**Minimum direct gap among films with (010) faces that contain phosphorus**

Task: among 15 films with (010) faces that contain phosphorus, find one with a minimum direct gap of 1.98 eV, within 0.05 eV. Each candidate is calculated in turn with PBE in VASP.

Earlier calculations provide the mean nearest-neighbour distance. The table shows it for each candidate.

```
candidate          crystal structure                   film  mean nearest-neighbour distance (Å)
Al3GaAs3P(010)                    Cm                  8.0 Å                                2.411
Al2Ga2AsP3(010)                   Cm                  3.9 Å                                2.322
In3AsPN(010)                      Cm                  4.0 Å                                2.255
Al2GaIn2P5(010)                   Cm                  8.0 Å                                2.396
AlIn4SbP4(010)                    Cm                  8.4 Å                                2.513
P2Te3(010)                      Pnma                  5.8 Å                                2.538
AlGa3As2P2(010)                   Cm                  4.0 Å                                2.347
Al2Ga4Sb4AsP(010)                  –  9 Å, P at the surface                                2.554
Al4SbAsP2(010)                    Cm                  8.1 Å                                2.409
Ga4SbAs2P(010)                    Cm                  8.2 Å                                2.447
Al3SbAsP(010)                   Imm2                  4.1 Å                                2.414
Al2SbP(010)                       Cm                 10.4 Å                                2.441
Al6As5P(010)                      Cm                 18.1 Å                                2.433
Al2GaAsP2(010)                  Imm2                  3.9 Å                                2.329
Al4GaAsP4(010)                    Cm                  7.9 Å                                2.360
```

Earlier results for films with (010) faces that contain phosphorus show that a larger mean nearest-neighbour distance mostly goes with a smaller minimum direct gap. We use this to choose.

The first candidate is Al3GaAs3P(010). Its minimum direct gap comes out as 1.49 eV. Too low. Next is Al2GaAsP2(010), whose mean nearest-neighbour distance is smaller (2.329 Å). The result is 2.02 eV. So this is the crystal we wanted. It meets 1.98 eV.